**Density of GaIn2As3 (Cmcm) as a function of pressure**

Calculations with PBEsol in VASP are used to find the pressure at which GaIn2As3 (Cmcm) attains a density of 5.82 g/cm³, to within 0.02 g/cm³. Calculations are available only at the settings 0, 1, 2, 3 and 4 GPa.

The opening run is made at 2 GPa and gives 5.92 g/cm³. It is known that pressure raises the density. As the result so far is too high, the search moves to 0 GPa, where the value is 5.72 g/cm³.

By a linear estimate through the last two points, the target lies at about 1.0 GPa. The next run therefore uses 1 GPa and gives 5.82 g/cm³. This value lies within the tolerance of the target, so the search stops here.